Goal: find the share of I replaced by Br at which MgI2 (single layer) has a lattice parameter a of 3.840 Å, within 0.020 Å. We use LDA calculations in VASP. The data set covers 0, 37.5, 62.5, 87.5 and 100 % and no other settings.

The first run, at 37.5 %, gives 3.958 Å. The result is above the target. A second run at 87.5 % shows the direction. It gives 3.797 Å. A linear estimate places the target at about 74 %. So the next run is at 62.5 %, which gives 3.878 Å. The results for 62.5 % and 87.5 % lie on either side of 3.840 Å. No setting lies between them. Neither result is within the tolerance. The best one is 62.5 %, which gives 3.878 Å. A straight line gives about 74 % for the target.